This search looks for a crystal with a surface energy of 0.41 J/m², within 0.08 J/m², among 12 films with (11-20) faces. Each candidate is calculated separately with MACE-MPA-0 as implemented in MACE 0.3.16. Earlier calculations give the following values of mean nearest-neighbour distance for the candidates.

| candidate | crystal structure | film | mean nearest-neighbour distance (Å) |
|---|---|---|---|
| CoNiPt(11-20) | P3m1 | 6.6 Å | 2.452 |
| HfTiC2(11-20) | R-3m | 4.8 Å | 2.137 |
| CdSnO3(11-20) | R3c | 11.1 Å | 2.086 |
| Nb2PC(11-20) | P6_3/mmc | 4.9 Å | 2.245 |
| Al2Co(11-20) | CdI2 type | 6.9 Å | 2.362 |
| AuSbTe2(11-20) | R3m | 4.1 Å | 2.703 |
| Si6SnPb(11-20) | R3m | 8.2 Å | 2.446 |
| AlCoCu(11-20) | P3m1 | 4.0 Å | 2.394 |
| CoAg(11-20) | R-3m | 9.5 Å | 2.513 |
| TiMo3C2N2(11-20) | P-3m1 | 7.1 Å | 2.072 |
| MgZnSe2(11-20) | P3m1 | 6.2 Å | 2.468 |
| Al4GaAs5(11-20) | R3m | 4.1 Å | 2.434 |

For films with (11-20) faces, earlier results indicate that the surface energy is mostly lower where the mean nearest-neighbour distance is larger. This trend is used to select the next candidate. Starting with Al4GaAs5(11-20), the calculated surface energy is 0.61 J/m². This is above the target, so a crystal with a larger mean nearest-neighbour distance is taken next: MgZnSe2(11-20), with a mean nearest-neighbour distance of 2.468 Å. It gives 0.37 J/m². The result agrees with the target of 0.41 J/m² within the tolerance, and this crystal is therefore the one that was sought.